Which of 14 crystals with the Heusler structure has a volume per atom of 16.6 Å³ within 0.6 Å³? Candidates are calculated one at a time with r2SCAN in VASP. Known mean atomic mass for all candidates:

```
candidate	mean atomic mass (u)
MgIr2Si	109.2
TaAlFe2	79.9
MgAlAg2	66.8
Li2AgAu	79.7
TaAlNi2	81.3
TiTaNb2	103.7
Al2NiRh	53.9
AlFe2W	80.6
Ca2AuSb	99.7
Eu2AlHg	132.9
LuInCu2	104.2
CoAu2Sn	142.9
ScPt2Sn	138.5
Ni2AgGe	74.5
```

Among crystals with the Heusler structure, mean atomic mass and volume per atom mostly rise together in earlier results: a higher mean atomic mass goes with a larger volume per atom. The search uses this.

CoAu2Sn is calculated first. Its volume per atom is 17.6 Å³. To bring the value down, a crystal with a lower mean atomic mass is taken: ScPt2Sn, at 138.5 u. Its result is 17.8 Å³. Contrary to expectation, the result for ScPt2Sn moved away from the target. This shows that the mean atomic mass does not account for everything. The search continues from here. Since the value exceeds the target, Eu2AlHg is chosen next for its lower mean atomic mass of 132.9 u. Result: 28.1 Å³. The rule of thumb fails for Eu2AlHg, whose result moved away from the target. The mean atomic mass is not the sole influence. Further candidates follow. To bring the value down, a crystal with a lower mean atomic mass is taken: MgAlAg2, at 66.8 u. Its result is 16.8 Å³. This is the crystal sought, and the search ends.